### Finding the strain along [010] under uniaxial stress that gives RuMo3Si8 (Cmmm) a desired transverse strain

Using VASP with PBEsol, we looked for the strain along [010] under uniaxial stress at which RuMo3Si8 (Cmmm) attains a transverse strain of 0.278 %, accepting results within 0.060 %. Runs are available at -2, -1, +1 and +2 % and at no other settings.

The first run, at -2 %, gives 0.600 %.

The value so far is too high. Since a crystal that is stretched in one direction usually shrinks across it, the next run moved to -1 %, which gave 0.291 %.

This is close enough to 0.278 % to satisfy the tolerance, and the search stops at this point.